**Tuning the density of AlP (wurtzite) by pressure**

The target is a density of 2.454 g/cm³ for AlP (wurtzite), with a tolerance of 0.010 g/cm³. The setting varied is pressure, and each point is calculated with GFN1-xTB in tblite 0.8.0. No settings other than 0, 2, 4 and 8 GPa can be run.

At 0 GPa, the first calculation yields 2.238 g/cm³.

Because pressure raises the density, a value that is too low points to 2 GPa as the next setting. That run gives 2.300 g/cm³.

A straight line through the last two runs reaches the target at about 7.0 GPa. The nearest available setting is 8 GPa, which gives 2.453 g/cm³.

That matches the target of 2.454 g/cm³ within the tolerance, and the search stops here.